To find the biaxial strain in its plane giving As2Te3 (single layer) an ionisation energy of 4.899 eV (tolerance 0.010 eV), a series of r2SCAN+D3(BJ) calculations was carried out in GPAW 26.7.0. The crystal structures were relaxed beforehand with PBEsol. Calculations are available only at -0.8, 0, +0.8 and +1.6 %.

The initial calculation, at 0 %, returns 4.816 eV. This is too low, and a single run does not show which way to move, so a second run is made at −0.8 %. It gives 4.737 eV. A linear estimate from the last two runs puts the target at roughly +0.84 %. The closest setting available is +0.8 %, and it gives 4.895 eV. This meets the target within the tolerance, so the search is complete after three runs.